# Finding the isotropic strain that gives Lu (hcp) a target pressure

Runs with PBE in the unnamed plane-wave code are used to find the isotropic strain at which the pressure of Lu (hcp) equals 3.3 GPa within 0.4 GPa. Calculations are available only at the following settings: -3, -2.5, -2, -1.5, -1, -0.5, +0.5, +1, +1.5, +2, +2.5 and +3 %.

At -1.5 %, the result is 2.2 GPa. So far the result is too low. It is known that compressing the lattice raises the pressure. The search therefore continues with -2 % and obtains 3.1 GPa. The result is close enough to the target of 3.3 GPa, and the search stops here.